In this example we wanted to know at which pressure the mean nearest-neighbour distance of Ni3Sn2S2 (R-3m) reached 2.3187 Å, within 0.0010 Å. We answered this with MACE-MPA-0 calculations in MACE. We could only run calculations at 0, 2.5, 5 and 7.5 GPa, so we limited the search to these settings.

We started at 0 GPa and got 2.3470 Å. We were too high at this stage. Since pressure usually brings the atoms closer together, we moved to 2.5 GPa, on the side that should correct this. That run gave 2.3367 Å. We drew a straight line through the last two results. It crossed the target at about 6.9 GPa, so we ran the nearest available setting, 7.5 GPa, and got 2.3193 Å. Since this was close enough to the target of 2.3187 Å, no further runs were needed.